Using PET-OMat-S in UPET, the maximum zone-centre phonon frequency without LO shift was computed candidate by candidate to find, among 10 crystals of space group Fmm2 that contain boron, one at 520.03 cm⁻¹ within 5.00 cm⁻¹. The bulk modulus of each candidate, known from earlier calculations, is listed below.

| candidate | bulk modulus (GPa) |
|---|---|
| MnFe3B2 | 155.4 |
| CoNi3B2 | 256.8 |
| In2B2SbP3 | 72.1 |
| MnFe2NiB2 | 223.7 |
| CoNi2PtB2 | 255.6 |
| FeCo3B2 | 250.8 |
| Fe3CoB2 | 237.2 |
| FeCo2NiB2 | 244.9 |
| La3Fe4Ru4B6 | 172.7 |
| MnCoNi2B2 | 215.4 |

For crystals of space group Fmm2 that contain boron, earlier results indicated that the maximum zone-centre phonon frequency without LO shift was mostly lower when the bulk modulus was higher. The choice of candidates followed this trend.

The first candidate was MnFe3B2, with a calculated maximum zone-centre phonon frequency without LO shift of 563.11 cm⁻¹. The value lay above the target, and the search moved to a higher bulk modulus. The candidate MnCoNi2B2, with a bulk modulus of 215.4 GPa, gave 517.29 cm⁻¹. This crystal was therefore identified as the one sought, and the search ended after two runs.